The task is to identify which of 13 crystals that contain aluminium has a mean nearest-neighbour distance within 0.03 Å of 2.19 Å, calculating the mean nearest-neighbour distance with r2SCAN in the unnamed plane-wave code for one candidate at a time.

The mean atomic mass of each candidate is already known and listed below.

<table>
<tr><th>candidate</th><th>mean atomic mass (u)</th></tr>
<tr><td>Al2BN3 (P3m1)</td><td>17.80</td></tr>
<tr><td>AlGa3P4 (P3m1)</td><td>45.01</td></tr>
<tr><td>Al2InN3 (Cmc2_1)</td><td>35.13</td></tr>
<tr><td>TaAl5Pt2 (I4/mmm)</td><td>88.25</td></tr>
<tr><td>AlCuAu2 (I-4m2)</td><td>121.12</td></tr>
<tr><td>Sc2AlSi2 (P4/mbm)</td><td>34.61</td></tr>
<tr><td>Al4Cu15 (P4/mmm)</td><td>55.85</td></tr>
<tr><td>Al3Au (P6_3/mmc)</td><td>69.48</td></tr>
<tr><td>Mn4Al4Co3NiSi4 (P-43m)</td><td>42.22</td></tr>
<tr><td>AlGaIn2As4 (R3m)</td><td>78.25</td></tr>
<tr><td>Al4P3N (R3m)</td><td>26.86</td></tr>
<tr><td>AlGaIr2 (P4/mmm)</td><td>120.29</td></tr>
<tr><td>Ta2Al3Pt (R-3m)</td><td>106.32</td></tr>
</table>

Within crystals that contain aluminium, earlier results link a higher mean atomic mass to a larger mean nearest-neighbour distance in most cases. Candidates are chosen with this in mind.

First, AlGaIn2As4 is calculated. Its mean nearest-neighbour distance is 2.50 Å. Above target, so the search moves to Mn4Al4Co3NiSi4, with a lower mean atomic mass (42.22 u), and obtains 2.40 Å. Too high. Next is Al2BN3, whose mean atomic mass is lower at 17.80 u. Result: 1.72 Å. The last two results, on a straight line, place the target near a mean atomic mass of 34.68 u. We take Sc2AlSi2, the closest of the rest at 34.61 u, and obtain 2.55 Å. A straight line through the last two results puts the target at a mean atomic mass of about 27.32 u. Of the remaining crystals, Al4P3N comes nearest (26.86 u) and gives 2.19 Å. With this result the crystal in question is found, after five runs.